The candidates are 10 crystals that contain tin. The goal is a band gap of 0.632 eV, within 0.070 eV. We calculate the band gap of one candidate after another, with PBE in the unnamed code.

Earlier calculations provide the volume per atom. The table shows it for each candidate.

```
candidate    structure  volume per atom (Å³)
TiMn2SnO6           R3                 11.67
Si2GeSn3O12         P2                 14.93
GaIn2Sn3         I-4m2                 26.93
Ba2RuSnO6       P4/mmm                 13.88
GeSnO3             R32                 12.93
Sn2Te6C           C222                 44.87
Si8Ge3Sn            Cm                 22.29
SnBi2Te4         I-4m2                 36.11
MgCdSn2O6           R3                 12.55
HfSiSnC           P3m1                 19.09
```

Earlier results for crystals that contain tin show that a larger volume per atom mostly goes with a smaller band gap. We use this to choose.

Start with SnBi2Te4. The result is 0.000 eV. This is too low, so we need a smaller volume per atom. GaIn2Sn3 has 26.93 Å³. Its result is 0.000 eV. The result is below the target. We pick a crystal with a smaller volume per atom. This is HfSiSnC, at 19.09 Å³. It gives 0.000 eV. Too low. Next is TiMn2SnO6, whose volume per atom is smaller (11.67 Å³). The result is 0.801 eV. From the last two results, a straight line points to a volume per atom near 13.24 Å³. GeSnO3 is nearest among the rest, at 12.93 Å³. It gives 0.660 eV. This crystal matches the target. The search ends.